## Screening crystals of space group Cm for a given effective electron mass

We look for an effective electron mass of 0.221 mₑ, within 0.020 mₑ, among 11 crystals of space group Cm. Each candidate is calculated in turn with r2SCAN in VASP 6.6.1. The crystal structures were relaxed beforehand with PBEsol, a different method from the one used for these values. Earlier calculations give the following values of band gap for the candidates.

| candidate | band gap (eV) |
|---|---|
| Y4Sc2GaInN8 | 1.2 |
| Al7InSb2As2P4 | 1.0 |
| LuY3Si6N8O6 | 3.3 |
| SiGe3Sn2N8 | 1.6 |
| InSbTe2Se | 0.3 |
| AlInB10As12 | 0.4 |
| Al2GaInSb4 | 0.8 |
| AlIn3SbAsP2 | 0.3 |
| CsRbK2Se6 | 1.0 |
| AlGa2In2P5 | 1.8 |
| Si4Ge5Sn | 0.5 |

To choose among the candidates, we use what earlier results show for crystals of space group Cm: a larger band gap mostly comes with a larger effective electron mass. First calculated: AlInB10As12, giving 0.306 mₑ. Above the target. Next is InSbTe2Se, with a band gap of 0.3 eV, which is smaller. The calculation gives 0.218 mₑ. The result is within the tolerance. This is the crystal we were searching for.